So here's the problem: for Pt (fcc), what pressure gives a mean nearest-neighbour distance of 2.7598 Å, to within 0.0009 Å? We'll work it out with revTPSS calculations in VASP 6.6.1. We can only run the calculation at a fixed set of settings, namely 0, 1.5, 3, 4.5 and 6 GPa.

We start at 0 GPa and get 2.7693 Å. The value so far is too high. We know that pressure usually brings the atoms closer together, so the next setting should lie on the side that corrects this. That points to 3 GPa, which gives 2.7601 Å. That meets the target of 2.7598 Å within the tolerance. The search took two runs in total.